Setting the density of Ge2TeS (R3m) by adjusting the biaxial strain in the (0001) plane

The density of Ge2TeS (R3m) depends on the biaxial strain in the (0001) plane, and the task is to find the setting at which it equals 5.29 g/cm³ within 0.01 g/cm³. All calculations use optB86b-vdW in VASP. Runs can be carried out only at -1.5, -0.75, 0, +0.75 and +1.5 %, so the answer has to be found among these settings.

Starting at 0 %, the calculation returns 5.33 g/cm³.

So far the value is too high. Since stretching a crystal usually lowers its density, the next setting should lie on the side that corrects this, and +0.75 % was chosen. It gave 5.29 g/cm³. This result lies close enough to the target, so no further runs are needed.